We search for the biaxial strain in the (0001) plane at which the volume per atom of LaTi2BiO6 (R32) reaches 12.09 Å³ within 0.01 Å³, using PBEsol calculations in GPAW. The available settings are limited to -0.8, 0, +0.8 and +1.6 %.

The first run, at 0 %, gives 12.02 Å³. The current value is too low. Since stretching a crystal usually gives it more volume, the next run uses +1.6 % and gives 12.18 Å³.

From a straight line through the two most recent runs, the target lies at roughly +0.70 %. At +0.8 %, the closest available setting, we find 12.09 Å³. The result meets the target of 12.09 Å³ within the tolerance, so the search stops after three runs.